The aim is to find the biaxial strain in the (001) plane that brings the volume per atom of Al8CuRuMo2 (Pmm2) to 18.1 Å³ within 0.1 Å³, using PBEsol calculations performed in VASP. The available runs are restricted to the settings -2, -1, 0, +1 and +2 %.

The initial run is made at 0 % and gives 17.6 Å³. The last value was too low. Because stretching a crystal usually gives it more volume, the search continued at +1 %, where the value is 17.8 Å³.

A straight line through the last two runs reaches the target at about +2.5 %. The nearest available setting is +2 %, which gives 18.1 Å³. This meets the target within the tolerance, and the search is concluded.